The search here runs through 9 films that contain nickel, looking for a maximum atomic spin moment of 3.83 μB within 0.08 μB. Each candidate is calculated in turn with vdW-DF2, using SIESTA. Before these calculations, the crystal structures had been relaxed with PBEsol. For every candidate, the density of states near the Fermi level is known from previous calculations:

```
candidate        crystal structure                     film  DOS within 0.2 eV of the Fermi level (states/eV per atom)
MnFe2NiPt2(110)             P4/mmm                    7.6 Å                                                       0.86
Co3Ni2Ru(11-20)               P3m1                    7.6 Å                                                       1.39
Fe3Ni2(0001)                  R-3m                    4.0 Å                                                       1.12
Co4Ni(100)                    C2/m                    3.5 Å                                                       1.31
Co2Ni3(0001)                     –  10 Å, Co at the surface                                                       1.36
CoNiPd(11-20)                 P3m1                    6.5 Å                                                       1.12
Co2Ni(0001)              CdI2 type                   18.0 Å                                                       1.07
Ni3Cu2(0001)                     –  10 Å, Cu at the surface                                                       1.21
Fe2CoNi(110)                  Pmmm                    4.0 Å                                                       1.01
```

For films that contain nickel, earlier calculations suggest that the maximum atomic spin moment is mostly smaller when the density of states near the Fermi level is higher. The choice of candidates follows that trend.

The search starts with Co4Ni(100), which gives 1.82 μB. Below the target, then. Next in line is MnFe2NiPt2(110), chosen for its lower density of states near the Fermi level of 0.86 states/eV per atom, and it gives 4.26 μB. Joining the last two results with a straight line points to a density of states near the Fermi level of roughly 0.94 states/eV per atom. That makes Fe2CoNi(110), with 1.01 states/eV per atom, the next choice. It returns 2.84 μB. In the end, no crystal turned up. Between 0.86 states/eV per atom and 1.01 states/eV per atom is where the density of states near the Fermi level of the sought crystal ought to fall, according to both the rule behind the search and the values obtained so far, but every candidate not yet tried lies outside that band. The best near miss was MnFe2NiPt2(110), at 4.26 μB.